## A search over the strain along [110] under uniaxial stress for a wanted uniaxial stress of CaC2 (I4/mmm)

The aim of this experiment is to find the strain along [110] under uniaxial stress at which CaC2 (I4/mmm) has a uniaxial stress of -3.9 GPa, with a tolerance of 0.3 GPa. The runs use r2SCAN in GPAW 26.7.0. We can perform runs at -3, -1.5, +1.5 and +3 %, but at no other settings.

The first run, at +3 %, gives 2.8 GPa.
The present result is too high, and more stretching needs more tensile stress. This points to -1.5 % as the next setting. There the value comes out at -1.8 GPa.
Assuming a straight-line dependence through the last two runs, the target would be met at about -3.6 %. At -3 %, the nearest available setting, the result is -3.9 GPa.
With this the target of -3.9 GPa is met within the tolerance, and the search is complete.